For BN (zinc blende), the minimum direct gap should be 8.867 eV, within 0.030 eV. Which strain along [110] under uniaxial stress gives this? PBE+D3(BJ) calculations in VASP are used to find out. Runs are possible only at -3, -2, -1 and 0 %.

At −3 %, the first run gives 8.335 eV. The first run sat at an end of the range. Its value was too low. So only the settings on one side are left. We try −1 % next and get 8.687 eV. A straight line through the last two runs reaches the target at about 0.0 %. The nearest available setting is 0 %. It gives 8.850 eV. This is within the tolerance of the target value. We stop here after three runs.